Target mean nearest-neighbour distance among crystals of space group P4/mmm that contain gold

Target: a mean nearest-neighbour distance of 2.5100 Å within 0.0400 Å, among 13 crystals of space group P4/mmm that contain gold. Each candidate is calculated in turn with SevenNet-l3i5 in SevenNet. The candidates, with their known mean atomic mass:

| candidate | mean atomic mass (u) |
|---|---|
| Ni7Au | 76 |
| AuBi | 203 |
| ScZnAu6 | 162 |
| NaSr2AuO4 | 57 |
| CsNaAu2 | 137 |
| NiAuSn4 | 122 |
| GaAuTe2 | 130 |
| AgAu2N | 129 |
| AgAu | 152 |
| AuPdSn4 | 130 |
| InAuSe | 130 |
| Mn6GaAuC2 | 62 |
| Ga2FeAu | 98 |

Among crystals of space group P4/mmm that contain gold, those with a higher mean atomic mass have mostly had a larger mean nearest-neighbour distance in earlier results, and the choice of candidates follows this.

NiAuSn4 comes first and gives 2.7838 Å.

Since the value is too high, the search moves to a lower mean atomic mass: Ga2FeAu (98 u), giving 2.5677 Å.

The last two results, joined by a straight line, reach the target at a mean atomic mass of about 92 u. Of the remaining crystals, Ni7Au with 76 u is closest. It gives 2.4892 Å.

With the result inside the tolerance of the target, this crystal is the one sought. The search took three runs.